The task is to find the pressure at which Rh (fcc) has a bulk modulus of 322.2 GPa, within 5.0 GPa. The calculations are carried out with PBEsol in VASP. Calculations are possible at 0, 5, 10, 15 and 20 GPa, but not at any setting in between.

We start at 0 GPa, which gives 297.1 GPa. At the extreme setting the value is too low. With no setting further out to try, the search has to continue on the opposite side, and 10 GPa is the next candidate. Its result is 347.2 GPa. From a straight line through the two most recent points, the target lies near 5.0 GPa. At 5 GPa, the nearest available setting, the result is 322.5 GPa. As this falls within the tolerance, we stop the search, having made three runs in total.

The runs discussed so far are summarised below, in the order in which they were performed.

| pressure (GPa) | bulk modulus (GPa) |
|---|---|
| 0 | 297.1 |
| 10 | 347.2 |
| 5 | 322.5 |